For Si5Sn (P2_1/m), we look for the biaxial strain in the (001) plane at which the density comes to 3.28 g/cm³ within 0.01 g/cm³. All runs use r2SCAN+rVV10 and are done in VASP 6.6.1. Runs can be done at -2, -1, 0, +1 and +2 %, but not at any setting in between or beyond.

At 0 %, the first result is 3.24 g/cm³.
So far the value is too low. Since stretching a crystal usually lowers its density, the next setting to try is -2 %, which gives 3.33 g/cm³.
A straight line through the last two runs reaches the target at about -0.9 %. The nearest available setting is -1 %, which gives 3.29 g/cm³.
That falls close enough to 3.28 g/cm³, and the search is done.